I searched 13 crystals of three elements for a band gap of 2.24 eV within 0.10 eV. The band gap of each candidate was computed individually with LAK in VASP 6.6.1. The geometry of each crystal comes from a prior relaxation with PBEsol.

The candidates and their known mean atomic masses are as follows.

```
candidate  structure  mean atomic mass (u)
Mo4TeSe7          Cm                    89
KNbO3           Amm2                    36
PbTiO3          P4mm                    61
Mg3CdS4         P3m1                    39
HfTi3O8         Immm                    38
Cr3FeSi4          R3                    41
MnCdSe2           Cm                    81
GaInP2          Pmmn                    62
Hg4Se3S        Pm-3m                   134
MgZn2S3       Pmn2_1                    42
YAgSb2        P4/nmm                   110
MgAl2O4       I4/mmm                    20
CuAg5Ge2          Pm                    94
```

In earlier results for crystals of three elements, those with a higher mean atomic mass mostly had a smaller band gap. I relied on this when choosing the next candidate. I began with Hg4Se3S, which gave 0.00 eV. With the result too low, a lower mean atomic mass was called for, and MnCdSe2 (81 u) came next, giving 2.10 eV. The value was too low. PbTiO3 has a lower mean atomic mass (61 u) and gave 2.25 eV. With this result inside the tolerance, this crystal is the one sought, found after three runs.